I looked for the pressure at which the volume per atom of Tl2CuPb2O6 (I4/mmm) reaches 14.4 Å³, within 0.1 Å³, by calculating it with PBE in the unnamed plane-wave code. Only 0, 2.5, 5 and 7.5 GPa can be used as settings.

A first run at 0 GPa results in 15.5 Å³. At this point the result was too high. It is known that pressure lowers the volume per atom, so the next run used 2.5 GPa and gave 15.1 Å³.

A linear estimate from the last two points gives about 6.9 GPa, so I chose the nearest available setting, 7.5 GPa. This yields 14.4 Å³. This is within the tolerance of the target, so I stopped the search here.

I summarize every run from this section in the following table, in the order in which it was made.

```
pressure (GPa)  volume per atom (Å³)
0                               15.5
2.5                             15.1
7.5                             14.4
```